### The maximum gap near the Fermi level of copper-doped crystals that contain germanium: looking for a target value

Which of 11 copper-doped crystals that contain germanium has a maximum gap near the Fermi level of 0.382 eV, within 0.070 eV? To find out, the maximum gap near the Fermi level was calculated for one candidate after another with r2SCAN in the unnamed plane-wave code. Earlier calculations give the change in volume per atom for every candidate, as shown in the following table.

```
candidate,crystal structure,defect,change in volume (%)
Mg2Ge,antifluorite,"Cu-doped, cell of 48 atoms",-0.9
Ti2Pt2SiGe,P-4m2,"Cu-doped, cell of 24 atoms",-1.1
SiGe,zinc blende,"Cu-doped, cell of 54 atoms",-0.2
BeCdGe2P4,I-4,"Cu-doped, cell of 40 atoms",-1.9
GeO2,Pbcn,"Cu-doped, cell of 24 atoms",0.6
Ge3N4,P6_3/m,"Cu-doped, cell of 42 atoms",0.6
MgGeO3,R-3,"Cu-doped, cell of 40 atoms",0.1
CdAg2GeTe2Se2,C2,"Cu-doped, cell of 32 atoms",-1.6
ZnGeN2,Pna2_1,"Cu-doped, cell of 32 atoms",-0.2
MgGeAs2,I-42d,"Cu-doped, cell of 40 atoms",-0.5
ZnGeP2,I-42d,"Cu-doped, cell of 40 atoms",-0.7
```

In earlier results for copper-doped crystals that contain germanium, the change in volume per atom and the maximum gap near the Fermi level mostly rise together, with a larger change in volume per atom going with a larger maximum gap near the Fermi level, and this guided the choice. The search started with Cu-doped Ge3N4, giving a maximum gap near the Fermi level of 1.794 eV. The value is above the target, so the next candidate has a smaller change in volume per atom. This is Cu-doped Mg2Ge (-0.9 %), which gives 0.429 eV. Since this is within the tolerance, the search ended here with the crystal that was being looked for, having needed two runs.